Which of the 9 crystals that contain nitrogen reaches a minimum direct gap of 1.8 eV, within 0.1 eV? To answer this, vdW-DF2 calculations in SIESTA are run for one candidate at a time. The table below lists the mean nearest-neighbour distance for each candidate, taken from earlier calculations.

```
candidate          mean nearest-neighbour distance (Å)
Sc3Al2N5 (I4/mmm)                                2.162
Si3N4 (P6_3/m)                                   1.768
MgCN2 (R-3m)                                     1.505
NaCNO (R3m)                                      1.537
GaAlN2 (P3m1)                                    1.956
Ca2NCl (R-3m)                                    2.613
ScAlN2 (P3m1)                                    1.986
B2PN (P-6m2)                                     1.722
YN (rock salt)                                   2.497
```

For crystals that contain nitrogen, earlier results point to a link: a larger mean nearest-neighbour distance usually comes with a smaller minimum direct gap. The search uses this as a guide.

1. The first candidate is B2PN, with a minimum direct gap of 0.8 eV.
2. This is too low, so a crystal with a smaller mean nearest-neighbour distance is next: MgCN2, with 1.505 Å. It gives 4.6 eV.
3. Too high. Next comes NaCNO, whose mean nearest-neighbour distance is larger, at 1.537 Å, and its result is 4.4 eV.

After three runs, the screen ends without a match. Going by the results so far and the rule that guided the search, the wanted crystal should have a mean nearest-neighbour distance between 1.537 Å and 1.722 Å, yet none of the untried candidates falls in that range. The closest result was that of B2PN, with 0.8 eV.